**The biaxial strain in the (001) plane that gives TaNbAl12Mo2 (Pmmm) a chosen density**

At what biaxial strain in the (001) plane does TaNbAl12Mo2 (Pmmm) have a density of 5.49 g/cm³, within 0.02 g/cm³? r2SCAN runs in VASP 6.6.1 are used to find out. Runs are possible only at -3, -1.5, 0, +1.5 and +3 %.

Run one: 0 %, giving 5.37 g/cm³. So far the result is too low, and stretching a crystal usually lowers its density. That points to -1.5 %, which gives 5.50 g/cm³. That is within the tolerance of the target, so the search ends. Exactly 5.49 g/cm³ lies at about -1.38 %, interpolating between runs.